The goal is an in-plane stress of −3.59 GPa, within 0.50 GPa, for CoAg3 (P-6m2). The setting to adjust is the biaxial strain in the (0001) plane, and each run uses PBE in GPAW. Runs can only be set up at the following settings: -2, -1, +1 and +2 %.

A first calculation at +1 % yields 1.79 GPa. So far the result is too high, and it is known that more stretching needs more tensile stress. The search therefore continues with −1 % and obtains −2.17 GPa. From a linear estimate based on the last two runs, the target lies near −1.7 %. The closest setting we can use is −2 %, giving −4.64 GPa. In the end, neither −2 % nor −1 % gives a result within the tolerance, although −3.59 GPa lies between their results and the two settings are neighbours. The closer one is −2 %, at −4.64 GPa. A straight line through both results hits the target near −1.6 %.